A crystal with a wanted maximum zone-centre phonon frequency without LO shift among crystals of three elements

Suppose a maximum zone-centre phonon frequency without LO shift of 129.0 cm⁻¹ is required, within 20.0 cm⁻¹. Which of 13 crystals of three elements provides it? We calculate candidates one at a time, using UPET with PET-MAD-S 1.6. Here are the candidates together with their bulk modulus, taken from earlier calculations.

```
candidate	structure	bulk modulus (GPa)
Cd3SbAs	Cmme	45
MgHgS2	R3m	56
GaAlN2	P-4m2	198
HfTiGe2	P2_1/m	119
Zn3Pt3Sn2	Pmm2	103
AlAuS3	Cc	41
HfTiGe2	Amm2	119
ZrHfN2	R3m	183
Ga2InSb3	P3m1	45
GaIn2Sb3	P3m1	44
ScInN2	P-4m2	135
GeSnPb2	R3m	41
BaSrIn6	Fm-3m	32
```

For crystals of three elements, a higher bulk modulus mostly goes with a higher maximum zone-centre phonon frequency without LO shift, as earlier results show. We use this to choose. The first candidate is HfTiGe2 (P2_1/m), whose maximum zone-centre phonon frequency without LO shift comes out as 259.8 cm⁻¹. To bring the value down, MgHgS2 is calculated (bulk modulus 56 GPa, lower): 332.4 cm⁻¹. Against the rule of thumb, the result for MgHgS2 moved away from the target, so bulk modulus is not all that counts. The search continues. To bring the result down, the search picks a crystal with a lower bulk modulus: AlAuS3 (41 GPa). It gives 442.0 cm⁻¹. Contrary to expectation, AlAuS3 takes us further from the target, a sign that bulk modulus is not all that counts. We continue searching. To bring the result down, the search picks a crystal with a lower bulk modulus: BaSrIn6 (32 GPa). It gives 137.3 cm⁻¹. Since this crystal meets the target, the search is complete after four runs.